A target maximum gap near the Fermi level among copper-doped crystals

The search covers 10 copper-doped crystals. The goal is a maximum gap near the Fermi level within 0.020 eV of 0.744 eV, computed with rVV10 in the unnamed plane-wave code for one candidate after another. The distance to the site's neighbours of every candidate is known from earlier calculations and listed below.

| candidate | crystal structure | defect | mean distance to neighbours (Å) |
|---|---|---|---|
| Sb2S3 | Pnma | Cu-doped, cell of 40 atoms | 2.4491 |
| GeSe | Pnma | Cu-doped, cell of 32 atoms | 2.3649 |
| SiSe2 | Ibam | Cu-doped, cell of 36 atoms | 2.3775 |
| SnPb3O4 | I4mm | Cu-doped, cell of 32 atoms | 1.9728 |
| HgO | Pnma | Cu-doped, cell of 32 atoms | 1.9149 |
| GeS | Pnma | Cu-doped, cell of 32 atoms | 2.2338 |
| MoSe2 | P6_3/mmc | Cu-doped, cell of 24 atoms | 2.5766 |
| SnPbTeSe | R3m | Cu-doped, cell of 28 atoms | 3.1218 |
| InSe | R3m | Cu-doped, cell of 28 atoms | 2.7657 |
| SnS2 | CdI2 type | Cu-doped, cell of 27 atoms | 2.4760 |

Earlier results for copper-doped crystals show that those with a larger distance to the site's neighbours mostly have a smaller maximum gap near the Fermi level. This guides the choice. The search starts with Cu-doped SnS2, which yields 0.395 eV. To raise the value, the next choice has a smaller distance to the site's neighbours: Cu-doped SnPb3O4, with 1.9728 Å, giving 0.735 eV. The result meets the target, so this crystal ends the search.